One candidate at a time, calculations with PBE+D3(BJ) in GPAW determine the density until one of 10 crystals that contain hafnium gives 8.0 g/cm³ within 0.2 g/cm³.

The following table lists the mean atomic mass of each candidate, which is already known.

```
candidate	mean atomic mass (u)
HfVCl8 (P2)	51
HfPtSe2S2 (P3m1)	99
ZrHf3Te4Se4 (Cm)	121
HfTiCl8 (P2)	51
HfTaSnS6 (P3m1)	75
ZrHfF8 (P2)	42
Hf2VSe3S3 (P3m1)	82
HfTi2SeS5 (P3m1)	57
Hf3Te2SeS3 (P31m)	107
Hf3Te3Se2S (Cm)	123
```

For crystals that contain hafnium, earlier results link a higher mean atomic mass to a higher density in most cases. The choice of the next candidate follows this trend.

The first result, for ZrHfF8, is 5.6 g/cm³.

The value is too low, so HfTaSnS6, with a higher mean atomic mass of 75 u, comes next and gives 5.9 g/cm³.

That is too low, so the next candidate has a higher mean atomic mass: Hf3Te2SeS3, with a mean atomic mass of 107 u. It gives 7.2 g/cm³.

Too low. A candidate with a higher mean atomic mass follows, namely ZrHf3Te4Se4 at 121 u, and yields 7.6 g/cm³.

The result falls short of the target. The search moves to a higher mean atomic mass and takes Hf3Te3Se2S (123 u), which gives 7.9 g/cm³.

The search ends here, after five runs, with this crystal as the answer.